Which of 13 crystals that contain manganese has a volume per atom of 13.6 Å³, to within 0.3 Å³? To answer this, the volume per atom is calculated for individual candidates in turn, using LDA in VASP 6.6.1.

Each candidate is listed below together with its known mean atomic mass.

| candidate | structure | mean atomic mass (u) |
|---|---|---|
| MnS | CsCl type | 43 |
| MnRh | CsCl type | 79 |
| MnAu2 | I4/mmm | 150 |
| MnO2 | P6_3/mmc | 29 |
| MnSe | rock salt | 67 |
| MnPd | P4/mmm | 81 |
| MnO2 | rutile | 29 |
| MnO2 | P-3m1 | 29 |
| MnZn | CsCl type | 60 |
| NaLaMnMoO6 | Cm | 41 |
| MnS | R-3m | 43 |
| MnZn3 | Cu3Au type | 63 |
| Mn3SnH | Pm-3m | 57 |

The selection relies on a trend seen in earlier results for crystals that contain manganese: those with a higher mean atomic mass mostly have a larger volume per atom. For MnRh, the first candidate, the calculated volume per atom is 12.9 Å³. Since the result falls short of the target, the next candidate should have a higher mean atomic mass. This is MnPd (81 u), which gives 13.8 Å³. After two runs, MnPd is found to meet the target, with 13.8 Å³.